The density of CdCu2SnO4 (C2/m) should reach 6.407 g/cm³, within 0.020 g/cm³. The biaxial strain in the (100) plane needed for this is found from PBEsol calculations in VASP. Calculations are available only at the following settings: -3.6, -2.4, -1.2 and 0 %.

A first run is made at 0 %. It gives 6.293 g/cm³.

Because stretching a crystal usually lowers its density and the value so far is too low, -1.2 % is the setting to try next. It gives 6.400 g/cm³.

The result meets the target of 6.407 g/cm³ within the tolerance, so no further run is needed. The search took two runs.